### Screening sheets that contain oxygen by work function

Question: which of 10 sheets that contain oxygen has a work function of 6.57 eV, within 0.08 eV? We calculate the work function one candidate at a time, using PBE+D3(BJ) in VASP.

The table below shows the mean nearest-neighbour distance for each candidate. These values come from earlier calculations.

| candidate | form | mean nearest-neighbour distance (Å) |
|---|---|---|
| Mn2FeO6 | 2 layers | 1.90 |
| Sc4CCl4O | single layer | 2.39 |
| RuCl2O | 2 layers | 2.11 |
| NdIO | single layer | 2.69 |
| Sr2CuI2O2 | 2 layers | 2.56 |
| CrCo3O8 | 2 layers | 1.88 |
| V2CO2 | 3 layers | 1.82 |
| MoSO | 2 layers | 2.25 |
| VMn3O8 | 2 layers | 1.92 |
| TiClO | 2 layers | 2.13 |

The choice is guided by earlier results for sheets that contain oxygen. They show that a larger mean nearest-neighbour distance mostly comes with a smaller work function.

For CrCo3O8, the first candidate, we get 7.55 eV.

This is too high. So we pick a crystal with a larger mean nearest-neighbour distance: TiClO, at 2.13 Å. It gives 5.15 eV.

The last two results suggest, by a straight line, a mean nearest-neighbour distance of about 1.98 Å. Among those left, VMn3O8 is nearest with 1.92 Å. It yields 6.61 eV.

This crystal meets the target of 6.57 eV within the tolerance. We stop here, after three runs.